Among 12 crystals that contain phosphorus, I searched for one whose minimum direct gap is 1.408 eV to within 0.080 eV. Each candidate was calculated separately with GLLB-SC in GPAW 26.7.0. I took the structures from an earlier relaxation at the HSE06 level.

Below, each candidate is shown with its mean atomic mass, known in advance.

| candidate | mean atomic mass (u) |
|---|---|
| Al3InP4 (Amm2) | 39.96 |
| Zn4SiSn3P8 (C2) | 55.85 |
| InP (zinc blende) | 72.90 |
| ZnSnP2 (I-42d) | 61.51 |
| B8SbAsP6 (Amm2) | 29.31 |
| SiSnPb2P4 (I-4) | 85.64 |
| CdP2 (Pna2_1) | 58.12 |
| GaInAsP (Pmm2) | 72.61 |
| Ca2SiSnP4 (I-4) | 43.86 |
| KMg4As2P (P4/mmm) | 39.64 |
| MgPbP2 (I-42d) | 73.36 |
| Al3BP4 (Amm2) | 26.96 |

Among crystals that contain phosphorus, earlier results indicate that a higher mean atomic mass usually comes with a smaller minimum direct gap. This tells me which candidate to try.

1. I began with Al3InP4, whose minimum direct gap I calculated as 2.582 eV.
2. The result is above the target. Next came InP, with a higher mean atomic mass of 72.90 u, which gave 1.387 eV.

With this result inside the tolerance, I have found the crystal, after two runs.